### Biaxial strain in the (010) plane needed for a given minimum direct gap in Sc2AlGaSiO8 (Cm)

Sc2AlGaSiO8 (Cm): the biaxial strain in the (010) plane that gives a minimum direct gap of 3.66 eV within 0.01 eV is sought. Each run uses PBEsol in the unnamed plane-wave code. The available settings are -1, 0, +1 and +2 %, and no others can be run.

The starting run, at 0 %, yields 3.76 eV. Too high, and the direction is not yet known. Second run at -1 %: 3.82 eV.

The last two runs put the target at about +1.7 % on a straight line. The closest setting, +2 %, gives 3.62 eV. A straight line through the last two runs reaches the target near +1.4 %. Nearest available setting +1 % gives 3.69 eV. The search ends without a match. The target of 3.66 eV falls between the results for +1 % and +2 %, two neighbouring settings, and both miss the tolerance. +1 % comes closest, with 3.69 eV. Linear interpolation puts the target near +1.4 %.